The aim was to find which of 15 crystals that contain tin had a density of 6.555 g/cm³, within 0.200 g/cm³. The density was calculated with PET-MAD-S 1.6 in UPET 0.3.1, one candidate at a time. The candidates and their known values of mean atomic mass were as follows.

| candidate | structure | mean atomic mass (u) |
|---|---|---|
| Sr2SnS4 | Ama2 | 60.31 |
| Si5Sn6C | P3m1 | 72.06 |
| SnPbI2F2 | P4mm | 102.95 |
| GeSnC2 | Cm | 53.84 |
| Ge3SnS4 | C2/m | 58.10 |
| GeSn3O8 | Cmmm | 46.40 |
| Sn4Se7S | P1 | 88.31 |
| Ge5Sn4C | R3m | 85.00 |
| Sn2SeS | Pmn2_1 | 87.11 |
| RhSn | P2_13 | 110.81 |
| CuAuPdSn2 | P3m1 | 120.87 |
| SiSn | P3m1 | 73.40 |
| Sc2Sn2Te4Se | Cm | 101.86 |
| ZnCu2SnSe2S2 | P-4 | 66.66 |
| Ni2Cu3Pd4Sn3 | P3m1 | 90.82 |

Since earlier results for crystals that contain tin had mostly paired a higher mean atomic mass with a higher density, this relation was used to pick the next candidate. Calculation began with Sc2Sn2Te4Se, whose density came out at 5.482 g/cm³. This was too low, so a crystal with a higher mean atomic mass came next: RhSn, with 110.81 u. It gave 10.784 g/cm³. A linear estimate from the last two results placed the target near a mean atomic mass of 103.67 u. The closest remaining candidate was SnPbI2F2, at 102.95 u, which gave 6.448 g/cm³. With this result, the crystal that had been sought was found after three runs.